The task is to find, among 12 crystals of space group I4/mmm, one whose band gap is 7.02 eV within 0.30 eV. The band gap comes from HSE06@PBE calculations in GPAW 26.7.0, run for one candidate at a time. All geometries come from an earlier relaxation with PBEsol. The mean atomic mass is already known for every candidate and is listed below.

| candidate | mean atomic mass (u) |
|---|---|
| K2ZnF4 | 31.37 |
| Ca4Sb2O | 59.98 |
| Ca4As2O | 46.59 |
| Na2MgF4 | 20.90 |
| SrCa2F6 | 31.31 |
| Ca4P2O | 34.04 |
| SrLi2Ta2O7 | 47.95 |
| CsAuBr3 | 113.92 |
| Na4Br2O | 38.25 |
| Na2HgO2 | 55.71 |
| K2Na2I2O | 56.28 |
| BaLi2Ta2O7 | 52.09 |

The choice follows a trend seen in earlier results for crystals of space group I4/mmm: those with a higher mean atomic mass mostly have a smaller band gap.

1. The first candidate is SrLi2Ta2O7, with a band gap of 4.03 eV.
2. Since the value falls short, a candidate with a lower mean atomic mass comes next. That is Na2MgF4 (20.90 u), which gives 8.10 eV.
3. A linear estimate from the last two points places the target near a mean atomic mass of 28.08 u. The nearest candidate left is SrCa2F6 (31.31 u), which gives 9.25 eV.
4. This run on SrCa2F6 did not follow the expected trend, so the mean atomic mass is not the only thing that counts. The search continues. To bring the value down, the next candidate has a higher mean atomic mass: Na4Br2O (38.25 u). The result is 3.60 eV.
5. The straight line through the two most recent results crosses the target at a mean atomic mass of about 34.05 u. Ca4P2O, at 34.04 u, is the closest candidate left and gives 2.21 eV.
6. The value for Ca4P2O went away from the target despite its mean atomic mass, so that property alone does not settle it. The search goes on from here. To bring the value up, the next candidate has a lower mean atomic mass: K2ZnF4 (31.37 u). The result is 6.86 eV.

With this result inside the tolerance, the search is complete after six runs.